# Crystals that contain gallium with a prescribed effective electron mass

Which of 11 crystals that contain gallium reaches an effective electron mass of 0.248 mₑ, within 0.020 mₑ? Each candidate is calculated in turn with r2SCAN+D3(BJ) in VASP 6.6.1.

Earlier calculations supply the minimum direct gap of the candidates, which the table below collects.

```
candidate           minimum direct gap (eV)
Ga2TeSe (Cm)                          1.414
AlGaBN3 (Cm)                          2.796
GaIn3Te4 (P3m1)                       0.571
Al2Ga6TeSe7 (P3m1)                    1.049
GaIn3TeSe3 (Pm)                       0.656
GaB7P8 (Pmm2)                         0.779
Ga3InSe4 (P2_1/m)                     1.197
GaSeBr7 (Pc)                          2.473
AlGaO3 (R3m)                          2.710
Ga3InS4 (P3m1)                        1.829
GaIn2As2P (I-4m2)                     0.588
```

For crystals that contain gallium, earlier results show that a larger minimum direct gap mostly goes with a larger effective electron mass, and this guides the choice. The first candidate is GaIn3Te4, with an effective electron mass of 0.107 mₑ. Since the result is too low, GaB7P8 is taken next, with its larger minimum direct gap of 0.779 eV. It gives 0.342 mₑ. A straight line through the two latest results suggests a minimum direct gap near 0.696 eV. The remaining crystal closest to it is GaIn3TeSe3 (0.656 eV), with a result of 0.117 mₑ. After three runs, the search closes without a match. The guiding rule and the data gathered point to a minimum direct gap between 0.656 eV and 0.779 eV, but none of the remaining candidates lies there. The nearest value obtained was that of GaB7P8, at 0.342 mₑ.